**Which biaxial strain in the (11-20) plane brings Ti2AlMoC2 (P6_3mc) to the wanted volume per atom**

To find the biaxial strain in the (11-20) plane at which the volume per atom of Ti2AlMoC2 (P6_3mc) comes to 12.04 Å³ (within 0.03 Å³), I did a series of r2SCAN calculations with VASP. The setup allows runs at -3, -2, -1 and 0 %, but not at any other setting.

First I tried 0 % and got 12.38 Å³. With the current value too high, and given that stretching a crystal usually gives it more volume, the sensible next step was -2 %. It produced 12.03 Å³. With that, the target of 12.04 Å³ is met within the tolerance, and the search is done. Exactly 12.04 Å³ should lie at about -1.94 %, interpolating between the runs.